**Selection among crystals of space group R3 by minimum optical phonon frequency**

Which of the 11 crystals of space group R3 has a minimum optical phonon frequency of 163 cm⁻¹, to within 6 cm⁻¹? Calculations with PET-OMat-S in UPET 0.3.1 answer this, taking one candidate at a time.

The table lists the bulk modulus of each candidate as obtained in earlier calculations.

```
candidate  bulk modulus (GPa)
Ni3SO6                    157
Ni3SeO6                   160
Ag6WSiO8                   48
Ge3Sn3N8                  123
Li2TaAsO6                 152
VAl3O6                    218
Li2HfWO6                  130
Sc2AlFeO6                 178
V3Al3As8                   49
ScFe2BiO6                 137
Fe4Si3Pb                  129
```

In earlier results for crystals of space group R3, the minimum optical phonon frequency mostly rises with the bulk modulus: a higher bulk modulus goes with a higher minimum optical phonon frequency. The candidates are chosen accordingly.

1. Calculation begins with Ge3Sn3N8, which gives 91 cm⁻¹.
2. Since the value lies below the target, Sc2AlFeO6 is chosen for its higher bulk modulus of 178 GPa. It yields 196 cm⁻¹.
3. A linear estimate gives about 161 GPa for the bulk modulus required. Among the candidates not yet calculated, Ni3SeO6 is closest at 160 GPa. Its result is 162 cm⁻¹.

With this result the crystal matches the target of 163 cm⁻¹ within the tolerance, and the search stops.